Here we search 14 films with (010) faces for an ionisation energy of 6.526 eV, allowing 0.090 eV either way. Every calculation is a PBE run in VASP, made for one candidate before moving on. Before these calculations were made, each structure was relaxed using PBEsol. The following table lists the band gap of the candidates, as found in earlier calculations.

| candidate | crystal structure | film | band gap (eV) |
|---|---|---|---|
| AlHO2(010) | Pnma | 7.1 Å | 3.92 |
| Nb2O5(010) | Pmmn | 19.3 Å | 1.27 |
| AlGa2As3(010) | Imm2 | 12.1 Å | 0.90 |
| AlBPN(010) | Cm | 6.1 Å | 1.23 |
| Li3AuS2(010) | Ibam | 11.2 Å | 2.16 |
| MgGeN2(010) | Pna2_1 | 16.6 Å | 2.28 |
| SnPb2TeSe2(010) | Imm2 | 6.2 Å | 0.92 |
| Si3Sn(010) | Fmm2 | 14.4 Å, H-capped | 0.49 |
| Si2CN4(010) | P2_1/m | 5.5 Å | 2.38 |
| ZnCd2SeS2(010) | Imm2 | 18.2 Å | 1.38 |
| Si6Ge3C(010) | Cm | 7.5 Å | 0.18 |
| GaAl3N4(010) | Cm | 7.8 Å | 2.46 |
| Bi4PClO4(010) | C2/m | 7.7 Å | 1.05 |
| V2O5(010) | Pmmn | 11.5 Å | 1.18 |

Earlier results for films with (010) faces show that those with a larger band gap mostly have a higher ionisation energy. We use this to guide the choice. For the first candidate, Si6Ge3C(010), we obtain an ionisation energy of 4.710 eV. Too low, so a larger band gap is wanted. We take MgGeN2(010) (2.28 eV), which yields 5.459 eV. Since the value is too low, we choose AlHO2(010), with a larger band gap of 3.92 eV, and obtain 6.510 eV. With this result we have found the crystal sought, and the search ends.